Here we look for a crystal with a bulk modulus of 195.45 GPa, within 6.00 GPa, among 9 crystals that contain aluminium. One candidate at a time is calculated with PET-OMat-S using UPET. Here is the formation energy of every candidate, taken from earlier calculations:

```json
[
  {"candidate": "Al3Bi2As (P3m1)", "formation energy (eV/atom)": -0.03},
  {"candidate": "Al4Ga3Sb5As2 (R3m)", "formation energy (eV/atom)": -0.17},
  {"candidate": "Sc2AlInN4 (R-3m)", "formation energy (eV/atom)": -1.14},
  {"candidate": "Al4SbAs2P (Pmm2)", "formation energy (eV/atom)": -0.40},
  {"candidate": "Ti2Al5Co (P4/mmm)", "formation energy (eV/atom)": -0.42},
  {"candidate": "Al3Ga2As4P (R3m)", "formation energy (eV/atom)": -0.44},
  {"candidate": "Al6Co2CuIr3 (P-3m1)", "formation energy (eV/atom)": -0.71},
  {"candidate": "AlNiCuIr (Pmmm)", "formation energy (eV/atom)": -0.39},
  {"candidate": "AlIn4Sb2As3 (Cm)", "formation energy (eV/atom)": -0.20}
]
```

Among crystals that contain aluminium, those with a higher formation energy have mostly shown a lower bulk modulus in earlier results. That rule guides the choice here.

We begin with Al6Co2CuIr3. Its calculated bulk modulus is 186.64 GPa.

Because the result is too low, we choose Sc2AlInN4, whose formation energy of -1.14 eV/atom is lower. Its result is 195.05 GPa.

That value is close enough to the target of 195.45 GPa, and this crystal is the one the search was after. It took two runs.